# Worked example: a target density among crystals that contain carbon

Problem: 14 crystals that contain carbon are candidates for a density of 6.62 g/cm³, within 0.30 g/cm³. We calculate them one by one with rev-vdW-DF2 in CP2K. The candidates, with their known mean atomic mass:

| candidate | structure | mean atomic mass (u) |
|---|---|---|
| HgSnB2C | Pmn2_1 | 70.59 |
| TiSiC2 | Pmm2 | 24.99 |
| SnC3 | P-4m2 | 38.69 |
| LiGaC | half-Heusler | 29.56 |
| Ta2Si4GeC5 | P3m1 | 50.58 |
| TiTaC2 | R3m | 63.21 |
| Si5C3 | Pm | 22.06 |
| Si3Ge4C | P3m1 | 48.35 |
| Ta2NbC3 | P-3m1 | 81.81 |
| ZrTaC2 | R-3m | 74.05 |
| TaNb4CN4 | Amm2 | 62.06 |
| Zr4Ge3Pb4C5 | P3m1 | 91.98 |
| SiPbC2 | Pmm2 | 64.83 |
| ZrNbC2 | P4/mmm | 52.04 |

Earlier results for crystals that contain carbon show that a higher mean atomic mass mostly goes with a higher density. This guides the choice.

Calculating Si5C3 first yields a density of 2.85 g/cm³.

To bring the value up, we choose a higher mean atomic mass. ZrNbC2 has 52.04 u and gives 7.13 g/cm³.

The last two results, on a straight line, meet the target at a mean atomic mass of about 48.47 u. Nearest among those left: Si3Ge4C, 48.35 u, giving 4.11 g/cm³.

This is too low, so a crystal with a higher mean atomic mass comes next: Ta2Si4GeC5, with a mean atomic mass of 50.58 u. It gives 6.67 g/cm³.

Its value matches 6.62 g/cm³ within the tolerance, so this is the crystal looked for.